The effective electron mass of Y3AlO6 (R3) is to be brought to 0.586 mₑ, within 0.006 mₑ, by varying the pressure. Each run is a PBEsol calculation in Quantum ESPRESSO. Runs are possible only at the following settings: 0, 3, 6, 9 and 12 GPa.

Starting at 0 GPa, the result is 0.538 mₑ. An extreme setting was tried first, and its value is too low. The search therefore moves to the remaining side, starting with 3 GPa, which yields 0.569 mₑ.

By a straight line through the last two points, the target lies at about 4.6 GPa. 6 GPa is nearest and gives 0.597 mₑ. No setting meets the target. 3 GPa and 6 GPa are neighbours whose results bracket 0.586 mₑ, but neither lies within the tolerance. The closer is 6 GPa, with 0.597 mₑ. A straight line between the two reaches 0.586 mₑ at about 4.8 GPa.